**Which strain along [010] under uniaxial stress gives Si2N2O (Cmc2_1) the wanted band gap**

At which strain along [010] under uniaxial stress does the band gap of Si2N2O (Cmc2_1) reach 7.209 eV, within 0.004 eV? We answer this with PBE0@PBE calculations in GPAW. The crystal structures come from a prior relaxation with PBEsol. Only the settings 0, +1, +2 and +3 % are available for runs.

The search begins at +3 %, with a result of 7.178 eV. Because the first run already sits at an extreme setting and its value is too low, the search can only move in one direction. The next run takes +2 % and yields 7.208 eV. This lies within the tolerance of the target, so the search ends here.